Among 10 silicon interstitials in crystals that contain silicon, we search for one with a defect formation energy of 2.5 eV within 0.1 eV, calculating each candidate separately with r2SCAN in VASP 6.6.1.

Values of maximum shift of a host atom from earlier calculations are collected for all candidates in the following table.

| candidate | crystal structure | defect | max. shift of a host atom (Å) |
|---|---|---|---|
| Si5C | P2/m | Si interstitial, cell of 25 atoms | 1.456 |
| BaSi2 | P4_332 | Si interstitial, cell of 25 atoms | 1.259 |
| Ti2PdIrSi4 | Pm | Si interstitial, cell of 33 atoms | 1.227 |
| Zr3HfSi4S4 | I4mm | Si interstitial, cell of 25 atoms | 0.237 |
| Sr3CaSi8 | R32 | Si interstitial, cell of 25 atoms | 1.276 |
| MgSiAs2 | I-42d | Si interstitial, cell of 33 atoms | 0.713 |
| Si3Ge5 | P-43m | Si interstitial, cell of 33 atoms | 0.094 |
| Si | diamond | Si interstitial, cell of 55 atoms | 0.082 |
| Si5Ge7 | Pm | Si interstitial, cell of 25 atoms | 1.133 |
| Si5Ge2SnC4 | Cm | Si interstitial, cell of 25 atoms | 1.127 |

The choice was guided by earlier results for silicon interstitials in crystals that contain silicon, among which those with a larger maximum shift of a host atom mostly have a lower defect formation energy.

1. The first candidate is the Si interstitial in Si5C, and its defect formation energy comes out as 1.7 eV.
2. The value lies below the target. The next candidate, the Si interstitial in Si5Ge2SnC4, has a smaller maximum shift of a host atom of 1.127 Å and gives 3.7 eV.
3. A linear estimate from the last two results points to a maximum shift of a host atom of about 1.324 Å. The closest remaining candidate is the Si interstitial in Sr3CaSi8, with 1.276 Å, which gives 2.5 eV.

The search stopped here, since this crystal gives the required value within the tolerance.